Task: find the share of Te replaced by Se at which the density of BiSbTe2S (Cm) reaches 6.621 g/cm³, within 0.010 g/cm³. Calculations with PET-OMat-S+D3(BJ) in UPET answer this. At 0, 25, 50, 75 and 100 % a run is possible, and at no other setting.

Run one: 100 %, giving 6.497 g/cm³.

Already at an end of the range, the first run gave a value that is too low. That leaves settings on one side only. Next is 50 %, which gives 6.615 g/cm³. That meets the target: 50 %, with 6.615 g/cm³, after two runs.